Find the share of K replaced by Na for which the density of KHS (Pmc2_1) equals 1.308 g/cm³, within 0.006 g/cm³. The calculations use PBEsol and run in VASP. Only the following settings can be computed: 0, 25, 75 and 100 %.

The first setting is 100 %. The value there is 1.434 g/cm³. The first run used a setting at one end of the range, and its value is too high. Only settings on one side remain. The next run uses 25 %. It gives 1.349 g/cm³. Right direction, not far enough. Next is 0 %, which gives 1.304 g/cm³. This value is close enough to the target of 1.308 g/cm³. The search stops here. If we interpolate between the runs, the value 1.308 g/cm³ lies at about 2.2 %.